Biaxial strain in the (111) plane required for a given strain normal to the plane in SiC (zinc blende)

Target: strain normal to the plane of SiC (zinc blende) equal to 0.173 %, within 0.020 %. The biaxial strain in the (111) plane needed is found from LDA calculations in Quantum ESPRESSO 7.5. Calculations can be carried out at -1, -0.5, +0.5 and +1 % and at no other settings.

The search begins at +1 %, which gives -0.211 %. Result so far: too low. It is known that a crystal that is stretched in a plane usually gets thinner across it. Accordingly, +0.5 % was run next and gave -0.107 %.

The linear estimate is about -0.85 %. Nearest setting: -1 %. Result: 0.220 %. Since the target falls between the values at -1 % and +0.5 %, a run at -0.5 % follows. Result: 0.109 %. No available setting reaches 0.173 % within the tolerance. The target falls between the results at -1 % and -0.5 %, two neighbouring settings. Of these, -1 % is closer, with 0.220 %. A linear estimate between the two results places the target at about -0.79 %.

All runs are collected below in the order performed.

| strain (%) | normal strain (%) |
|---|---|
| 1 | -0.211 |
| 0.5 | -0.107 |
| -1 | 0.220 |
| -0.5 | 0.109 |